For MgZnO2 (R-3m), the biaxial strain in the (0001) plane is varied until the density is 5.22 g/cm³ within 0.01 g/cm³. Each run is a PBEsol calculation in VASP. Calculations are available at -1, 0, +1 and +2 % and at no other settings.

First run at 0 % gives 5.29 g/cm³. Current result too high, and stretching a crystal usually lowers its density, so the search moves to +2 %. Result: 5.15 g/cm³.

By a straight line through the last two points, the target lies at about +1.0 %. The run at +1 %, the closest setting available, gives 5.22 g/cm³. Close enough to 5.22 g/cm³, and the search stops here.